We want the strain along [1-100] under uniaxial stress at which the volume per atom of SiC (wurtzite) comes to 10.439 Å³, give or take 0.010 Å³. Calculations with PBEsol in VASP should tell us. For this study, runs are limited to -1.2, 0, +1.2 and +2.4 %, with nothing in between.

First up is -1.2 %, giving 10.269 Å³.

So far the result is too low. We know that stretching a crystal usually gives it more volume, so that points to +1.2 % as the next setting. It gives 10.445 Å³.

That is inside the tolerance, so the search stops here after two runs.